Finding the pressure that gives ZnS (wurtzite) a chosen density

The aim here is to find the pressure at which the density of ZnS (wurtzite) reaches 4.27 g/cm³, to within 0.04 g/cm³. This was done with calculations using r2SCAN in the unnamed code. Only a fixed set of settings was available for the calculations, namely -2, -1, 0, 0.7, 3, 7, 15, 30, 50, 75 and 100 GPa, so the answer has to be one of these.

I started at 0 GPa, which gives 4.13 g/cm³. It is known that pressure raises the density. As the result up to this point was too low, this pointed towards 15 GPa, which gave 4.76 g/cm³.

The last two runs, joined by a straight line, point to about 3.33 GPa. At 3 GPa, the closest setting to that, the value is 4.28 g/cm³. This is within the tolerance, so the search ended here.

The runs are set out below in the order they were done.

```
pressure (GPa)  density (g/cm³)
0                          4.13
15                         4.76
3                          4.28
```